This section determines the biaxial strain in its plane for which the effective hole mass of GaInSeS (single layer) is 0.289 mₑ within 0.002 mₑ. All runs use PBE in GPAW 26.7.0. Runs are available at -1, -0.5, 0, +0.5 and +1 % and at no intermediate or further settings.

The first run, at -0.5 %, gives 0.294 mₑ. The first value exceeds the target. To find which way to go, +0.5 % is tried next, which gives 0.312 mₑ. A linear estimate from the last two results gives about -0.78 %. The closest setting that can be used is -1 %, and it gives 0.290 mₑ. This is sufficiently close to the target of 0.289 mₑ, so the search ends after three runs.